Which of 9 crystals of space group R3m has a Fermi velocity of 2.50 ×10⁵ m/s, within 0.10 ×10⁵ m/s? I calculate the Fermi velocity candidate by candidate with LDA in Quantum ESPRESSO. I took the crystal structures from a previous relaxation with PBE+D3(BJ). The mean atomic mass is already known for each candidate:

```
candidate  mean atomic mass (u)
TaSe2                    112.96
ZrSeS                     67.42
NbS2                      52.34
ZrTeSe                    99.27
TaS2                      81.69
HfPbPN                   107.67
SiPbSb2                  119.70
VGeBC                     36.60
AlAuPCl                   72.59
```

Earlier results for crystals of space group R3m show that those with a higher mean atomic mass mostly have a higher Fermi velocity. I use this to guide the choice of the next candidate.

1. I begin with SiPbSb2 and obtain a Fermi velocity of 5.35 ×10⁵ m/s.
2. Since the result exceeds the target, I choose NbS2, with a lower mean atomic mass of 52.34 u. It yields 2.55 ×10⁵ m/s.

This crystal is the one I was looking for, so the search ends here.